Calculations with PBEsol in VASP were run to find the biaxial strain in the (0001) plane that brings the volume per atom of HgCdTe2 (P3m1) to 34.67 Å³, within 0.03 Å³. At present, runs can be set up at 0, +0.5, +1 and +1.5 % only.

A first run at +1 % results in 34.88 Å³. Because stretching a crystal usually gives it more volume, a value that is too high calls for a move toward +0.5 %. The run there gives 34.66 Å³. That is close enough to 34.67 Å³, so the search stops after two runs. For exactly 34.67 Å³, interpolation between the runs suggests a setting of about +0.523 %.